# Targeting a given elastic constant C13 within crystals that contain sodium

The candidates are 13 crystals that contain sodium, and the target is an elastic constant C13 of 9 GPa, within 1 GPa. Calculations with PBE in GPAW treat them one at a time. The following table collects the formation energy of each candidate from earlier calculations.

```
candidate  structure  formation energy (eV/atom)
Na3Sb       P6_3/mmc                       −0.44
NaCuCl2       P4/mmm                       −1.01
KNaTa2O6      P4/mmm                       −2.63
K2Na2PBr        P4mm                       −0.77
Na3Li3P2        P3m1                       −0.46
Na3Li3Bi2       P3m1                       −0.42
NaInF4          R-3m                       −2.57
Na3ICl2        P-3m1                       −1.67
CsNaHI          P4mm                       −0.81
NaAgTe        P4/nmm                       −0.55
NaNbS2      P6_3/mmc                       −1.26
NaLiS2      P6_3/mmc                       −0.89
NaCuAs      P6_3/mmc                       −0.21
```

Within crystals that contain sodium, those with a higher formation energy have mostly shown a lower elastic constant C13 in earlier results, and the selection follows this rule.

First, Na3Li3Bi2 is calculated, giving an elastic constant C13 of 4 GPa.

This is too low, so a crystal with a lower formation energy is next: NaAgTe, with −0.55 eV/atom. It gives 22 GPa.

With the result above the target, the search moves to a higher formation energy and takes Na3Sb (−0.44 eV/atom), which gives 4 GPa.

With the result below the target, the search moves to a lower formation energy and takes Na3Li3P2 (−0.46 eV/atom), which gives 8 GPa.

The search therefore ends here, with this crystal as the one sought.